### Which of the crystals that contain copper meets the volume per atom requirement

We look for a crystal with a volume per atom of 13.82 Å³, within 0.20 Å³, among 12 crystals that contain copper. Candidates are calculated one at a time with PBEsol, using Quantum ESPRESSO. The table below lists the mean atomic mass of each candidate, which is already known.

```
candidate   structure  mean atomic mass (u)
TiNbCu2          P2/m                  67.0
HfCoCu2Se4      I-42m                  85.0
InCuSi2O6          R3                  33.1
Cu2AgPt           R3m                 107.5
Co3Cu          P4/mmm                  60.1
CoCu4O5          P3m1                  39.3
In4Cu7Pd        P-3m1                  84.2
HfCuGe         I4/mmm                 104.9
CuAu2Pt3         C2/m                 173.8
ScGaCu2O4        Imm2                  38.2
Co4NiCu2Pt       P2/m                  77.1
AlInCu2O4        P2/m                  41.6
```

For crystals that contain copper, earlier results indicate that the volume per atom is mostly larger where the mean atomic mass is higher. The choice of candidates follows this trend.

1. The first candidate is Co4NiCu2Pt, and its volume per atom comes out at 11.36 Å³.
2. The result is below the target. We therefore move to a crystal with a higher mean atomic mass, namely Cu2AgPt (107.5 u), which gives 13.71 Å³.

That value is close enough to 13.82 Å³, so this crystal is the one sought, found after two runs.